## Worked example: choosing from crystals of space group P-3m1 that contain copper by Debye temperature

Here we search 12 crystals of space group P-3m1 that contain copper for a Debye temperature of 404.2 K, allowing 6.0 K either way. Every calculation is a MACE-MPA-0 run in MACE 0.3.16, made for one candidate before moving on. The table below gives the volume per atom of each candidate, taken from earlier calculations.

| candidate | volume per atom (Å³) |
|---|---|
| VCuS2 | 14.48 |
| CoCu | 11.41 |
| ZnCu2SnO4 | 13.71 |
| AlGaCu2O4 | 10.86 |
| Co2NiCu3 | 11.39 |
| NiCu3Ru2 | 12.61 |
| CoCu5 | 11.82 |
| CoCuPd | 13.09 |
| AlInCu2O4 | 12.27 |
| GaIn2Cu3O6 | 13.40 |
| Co2Cu | 11.23 |
| ScIn2Cu3O6 | 13.94 |

We are guided by earlier results for crystals of space group P-3m1 that contain copper: within this group, a larger volume per atom mostly goes with a lower Debye temperature.

For the first candidate, AlGaCu2O4, we obtain a Debye temperature of 514.1 K. That is too high, so we turn to a crystal with a larger volume per atom: CoCuPd, whose volume per atom is 13.09 Å³. It gives 371.7 K. Drawing a straight line through the two most recent results, we expect the target near a volume per atom of 12.58 Å³. The closest remaining candidate is NiCu3Ru2, at 12.61 Å³, which yields 381.6 K. A straight line through the last two results puts the target at a volume per atom of about 11.51 Å³. Of the candidates left, CoCu (11.41 Å³) comes nearest, and it gives 394.1 K. The target has not been reached, and so the next choice is Co2Cu, with a smaller volume per atom (11.23 Å³). This gives 463.8 K. To bring the value down, we move to Co2NiCu3, whose volume per atom of 11.39 Å³ is larger. Its result is 400.7 K. This is the crystal that meets the target of 404.2 K, and we stop after six runs.